Goal: among 10 crystals of space group R-3, find one whose mean nearest-neighbour distance is 2.3745 Å, allowing 0.0200 Å either way. We run PBEsol in VASP 6.6.1 for one candidate at a time. The table below gives the mean atomic mass of each candidate, which is known beforehand.

\begin{tabular}{lr}
\hline
candidate & mean atomic mass (u) \\
\hline
NbMnB2O6 & 26.5 \\
Mg6WTeO12 & 32.5 \\
MgMnC2O6 & 19.9 \\
RbAlC2O6 & 23.2 \\
La2YAlO6 & 49.0 \\
CuSnF6 & 37.0 \\
Li2NbBiO6 & 41.2 \\
CaMgSi2O6 & 21.7 \\
CdPtCl6 & 65.0 \\
AgPO3 & 37.4 \\
\hline
\end{tabular}

In earlier results for crystals of space group R-3, the crystals with a larger mean nearest-neighbour distance were mostly the ones with a higher mean atomic mass, so we use the mean atomic mass to guide the search.

Starting with Mg6WTeO12, we get 1.9526 Å. That is too low. The next candidate, La2YAlO6, has a higher mean atomic mass (49.0 u) and gives 2.0452 Å. Too low, so the next candidate should have a higher mean atomic mass. We take CdPtCl6 (65.0 u) and get 2.3632 Å. So this crystal matches within the tolerance, and the search stops here.